**Tuning the minimum direct gap of SiH5CBrN2Cl2 (Pmm2) by pressure**

We look for the pressure at which the minimum direct gap of SiH5CBrN2Cl2 (Pmm2) reaches 1.020 eV, within 0.020 eV, using rev-vdW-DF2 in VASP. The available settings are 0, 0.5, 1, 1.5 and 2 GPa, and runs are limited to these.

The first run, at 0 GPa, gives 1.267 eV.

Because the first run already sat at one end of the range and came out too high, the search can only move to one side. With 0.5 GPa, the result is 1.165 eV.

Next, a linear estimate: about 1.21 GPa. The nearest available setting is 1 GPa, and it gives 1.069 eV.

The direction was right, so we push on to 1.5 GPa, which gives 0.980 eV.

Since 1.020 eV falls between the results for the neighbouring settings 1 GPa and 1.5 GPa, and neither is within the tolerance, the search stops here. The nearer result is that of 1.5 GPa, 0.980 eV. A straight line between the two reaches the target at roughly 1.28 GPa.